The question is which strain along [111] under uniaxial stress brings the transverse strain of InP (zinc blende) to 0.408 %, within 0.050 %. Calculations with PET-MAD-S 1.6+D3(BJ) in UPET 0.3.1 answer it. The set of possible settings is limited to -2, -1, +1 and +2 %.

Run one is at +2 %. It gives -0.459 %.

The value so far is too low. It is known that a crystal that is stretched in one direction usually shrinks across it. This points to +1 %. The run there gave -0.230 %.

The linear estimate from the last two runs is about -1.8 %. The closest setting on offer is -2 %. The result is 0.505 %.

Results at -2 % and +1 % enclose the target. The search moves to -1 %, which gives 0.255 %.

The search ends without a match. The target of 0.408 % lies between the results for -2 % and -1 %. Both results fall outside the tolerance. -2 % comes closest, with 0.505 %. Linear interpolation puts the target at about -1.6 %.